Which of 14 crystals of space group Cm has a minimum direct gap of 1.60 eV, within 0.05 eV? You calculate the minimum direct gap for one candidate at a time with PBE in GPAW. You start from structures that were already relaxed with PBE+D3(BJ).

The mean atomic mass is known for all candidates and appears in the following table.

| candidate | mean atomic mass (u) |
|---|---|
| Ga2InSe2S | 74.0 |
| W2SeS3 | 90.5 |
| W2MoSe3S3 | 88.5 |
| Ga2In2TeSe3 | 91.7 |
| MoTeS | 85.2 |
| ScBi2SbTe6 | 135.0 |
| W4Se7S | 110.0 |
| Bi4TeSe4O | 129.5 |
| WMoS4 | 68.0 |
| Sn4Se5S3 | 80.5 |
| Hf3Se2S4 | 91.3 |
| WMoO4 | 57.3 |
| Sc2Sb2Te3S3 | 81.2 |
| ZrHfSe2S2 | 82.0 |

Among crystals of space group Cm, those with a higher mean atomic mass mostly have a smaller minimum direct gap in earlier results, and this guides our choice.

You start with W2SeS3, which gives 1.52 eV. That is too low, so the next candidate has a lower mean atomic mass: MoTeS, with 85.2 u. It gives 1.13 eV. Contrary to the rule, MoTeS moves away from the target. So the mean atomic mass is only part of the picture, and the search goes on. To raise the value, you take WMoS4, with a lower mean atomic mass (68.0 u), and obtain 1.58 eV. That matches the target of 1.60 eV, and the search ends after three runs.